Using UPET 0.3.1 and PET-OMat-S, we look for the share of Ir replaced by Pt at which the calculated lattice parameter a of AgIr (WC type) equals 2.7494 Å, allowing a deviation of 0.0030 Å. You are limited to the settings 0, 25, 50, 75 and 100 %, and no runs can be made at values in between.

The first calculation, at 75 %, yields 2.7950 Å. This is too high, and from a single run we cannot tell which way to go, so we make a second run at 100 %. It gives 2.8144 Å. Fitting a straight line through the last two runs, we expect the target at about 16 %, so the next run is at 25 %, the nearest possible setting. It gives 2.7644 Å. If we draw a straight line through the two most recent results, it meets the target near 2 %. We therefore run at 0 %, the closest setting we can use, and get 2.7509 Å. This result is within the tolerance, which completes the search.

Taken together, the calculations above make up the following list of runs, given in chronological order.

```
share replaced (%)   a (Å)
75                  2.7950
100                 2.8144
25                  2.7644
0                   2.7509
```